SiC (zinc blende): biaxial strain in the (001) plane required for a specified volume per atom

Calculations with MS2 in GPAW are used to find the biaxial strain in the (001) plane at which SiC (zinc blende) has a volume per atom of 10.11 Å³, within 0.03 Å³. Runs are available only at the following settings: -2, -1, 0, +1 and +2 %.

Starting at 0 %, the run returns 10.38 Å³. The current value is too high. Since stretching a crystal usually gives it more volume, the next run uses -2 %, which gives 10.10 Å³.

The target of 10.11 Å³ is met within the tolerance after two runs. An interpolation between the runs puts the exact target of 10.11 Å³ near -1.93 %.